## Lattice parameter c of TiWGe (P-62m) as a function of pressure

The target is a lattice parameter c of 3.220 Å for TiWGe (P-62m), to within 0.004 Å. The setting varied is pressure, and each run uses PBE in VASP 6.6.1. Calculations are available only at the following settings: 0, 3, 6 and 12 GPa.

The first run, at 0 GPa, gives 3.306 Å. Given that pressure usually shortens the lattice parameters, and that the present result is too high, the search continues with 3 GPa. The value there is 3.283 Å. The last two runs, joined by a straight line, point to roughly 11.2 GPa. 12 GPa is the closest setting available and yields 3.221 Å. That result meets the target of 3.220 Å within the tolerance, so no further runs are needed.